Task: among 13 crystals of space group R-3m, find one whose density is 6.6 g/cm³, within 0.3 g/cm³. Candidates are computed one after another. We use PET-OMat-S in UPET.

For every candidate, the mean atomic mass is already known. It is listed below.

```
candidate   mean atomic mass (u)
MnB2                       25.52
Co2Ni2Cu                   59.76
LiVS2                      30.50
NaScO2                     24.99
PdRh                      104.66
Li2Mn3CoO8                 26.12
CoNiW4                    142.16
Si7Ge                      33.65
In2Ni3S2                   67.12
Li4InAgGe2                 49.46
Rh4AsP                     86.26
Al2Cu5Pt                   70.85
SnBi                      163.84
```

The choice rests on earlier results for crystals of space group R-3m. There, a higher mean atomic mass mostly comes with a higher density.

PdRh is calculated first. Its density is 11.9 g/cm³. The value is too high. We choose Si7Ge, whose mean atomic mass is lower, at 33.65 u. It returns 2.7 g/cm³. The linear estimate from the last two results is a mean atomic mass of about 63.75 u. The closest remaining candidate is In2Ni3S2, with 67.12 u. Its result is 6.8 g/cm³. This matches the target of 6.6 g/cm³. The crystal sought is found after three runs.